Finding the right biaxial strain in the (0001) plane for a chosen electronic permittivity in SiO2 (P3_121)

The aim here is to find the biaxial strain in the (0001) plane at which SiO2 (P3_121) has an electronic permittivity of 2.468, give or take 0.005, using calculations with LDA in VASP. Only certain settings are open to the calculations here, namely 0, +1.2, +2.4 and +3.6 %.

The opening run is made at 0 % and returns 2.530.

The search began at an extreme setting, and the result came out too high. That leaves settings on one side only. Trying +2.4 % next gives 2.469. That lies within the tolerance, and no further runs are needed.